**Matching a target band gap within crystals that contain iron**

Using HSE06 in VASP 6.6.1, I calculate the band gap of 10 crystals that contain iron one at a time until one reaches 3.343 eV within 0.100 eV. Before these calculations, I relaxed the crystal structures with PBEsol. The table below lists the mean atomic mass of each candidate, which is already known.

| candidate | structure | mean atomic mass (u) |
|---|---|---|
| Fe4Sb3AsS4 | P1 | 66.0 |
| AlFeBi2O6 | R3 | 59.7 |
| FeSeS | P2/m | 55.6 |
| Mn2FeAs6C6 | P-31m | 45.8 |
| GaFe3O6 | R3 | 33.3 |
| CaTiFe2O6 | R3 | 29.6 |
| LaFeBi2O6 | R3 | 70.9 |
| FeP2 | Pnnm | 39.3 |
| Fe2CoNi4Pd | P4/mmm | 64.0 |
| FeNiSb | P-62m | 78.8 |

The choice follows what earlier results show for crystals that contain iron, namely that the band gap tends to fall as the mean atomic mass rises.

The first candidate is FeSeS, with a band gap of 1.367 eV. Since this falls short, the next candidate should have a lower mean atomic mass. I choose CaTiFe2O6, at 29.6 u, and get 3.295 eV. The result lies within the tolerance, so this crystal is the one sought.